The search looks for the pressure that brings the band gap of SnS2 (CdI2 type) to 0.84 eV within 0.01 eV, using LDA (VWN) calculations in FLEUR. The structures were relaxed beforehand with PBE+D3(BJ). Only the settings 0, 0.5, 1 and 1.5 GPa are available for runs.

A first run at 0 GPa yields 1.01 eV.
The first run was made at an end of the range, and its value exceeds the target. This leaves settings on one side only, and 1 GPa, run next, gives 0.88 eV.
Drawing a straight line through the last two runs puts the target at about 1.31 GPa. The run at 1.5 GPa, nearest to it, gives 0.83 eV.
This is within the tolerance, so the search ends.